This report covers a search for the pressure that gives Sr2ZrPbO6 (Fm-3m) a maximum zone-centre phonon frequency without LO shift of 839.1 cm⁻¹ within 4.0 cm⁻¹, based on SevenNet-0 calculations in SevenNet. No settings other than 0, 2.5, 5 and 7.5 GPa can be run.

The initial calculation is made at 7.5 GPa and returns 866.0 cm⁻¹. With 5 GPa, the next run gives 839.3 cm⁻¹. This follows from the first run, which used the outermost setting and returned a value that was too high, so only one side of the range was left to search. That meets the target of 839.1 cm⁻¹ within the set tolerance, so no further runs are needed.